A worked search: the electron affinity of films with (110) faces

Which of 10 films with (110) faces had an electron affinity of 4.758 eV, within 0.090 eV? To find out, we calculated the electron affinity of one candidate at a time, using PBE in VASP. We did not relax the structures in this step. They had already been relaxed with PBEsol.

The band gap of each candidate was already known from earlier calculations. We listed these values in the table below.

| candidate | crystal structure | film | band gap (eV) |
|---|---|---|---|
| ScPO4(110) | I4_1/amd | 9.3 Å | 4.3 |
| BAs(110) | zinc blende | 6.7 Å | 0.4 |
| BP(110) | zinc blende | 6.4 Å | 0.6 |
| ScAlGaN3(110) | I4mm | 8.6 Å | 1.6 |
| GaCuSe2(110) | I-42d | 4.0 Å | 1.9 |
| GaN(110) | zinc blende | 9.6 Å | 1.6 |
| Cu4SeO(110) | P-43m | 6.6 Å | 0.6 |
| Sb4Te3Se3(110) | P-1 | 7.0 Å | 0.7 |
| Sc3In2N5(110) | C2/m | 9.1 Å | 0.7 |
| ScAlN2(110) | P4/mmm | 17.2 Å | 1.1 |

We used a trend seen in earlier results for films with (110) faces: those with a larger band gap mostly had a smaller electron affinity. This guided which candidate we picked.

As the first candidate we took GaN(110). The result was 4.168 eV.

Since the value was too low, the next candidate needed a smaller band gap. We took Sb4Te3Se3(110) (0.7 eV), which gave 4.184 eV.

The last value was too low, so we looked for a smaller band gap. With 0.4 eV, BAs(110) fit, and it gave 4.804 eV.

BAs(110) met the target with 4.804 eV. This took three runs in total.